**Searching crystals of space group P4/mmm for a target density**

For 12 crystals of space group P4/mmm, the question is which one has a density of 14.94 g/cm³, give or take 0.50 g/cm³. The density of each candidate is calculated in turn with PBEsol in the unnamed code.

Known values of mean atomic mass for all candidates are listed here.

| candidate | mean atomic mass (u) |
|---|---|
| Al2Ni3 | 46.0 |
| Be | 9.0 |
| Ta2SeO | 114.2 |
| VIr | 121.6 |
| TiRh | 75.4 |
| ZnSnN2 | 53.0 |
| TiAl5 | 30.5 |
| Na | 23.0 |
| ZrTiN2 | 41.8 |
| CoSi | 43.5 |
| InSb | 118.3 |
| TiPd | 77.1 |

Within crystals of space group P4/mmm, earlier results point to a higher density for those with a higher mean atomic mass, in most cases. This serves as a guide in the search.

The search begins with TiRh, which gives 8.67 g/cm³. With the result too low, VIr follows, having a higher mean atomic mass of 121.6 u. It gives 15.00 g/cm³. With this result, the search has found its crystal.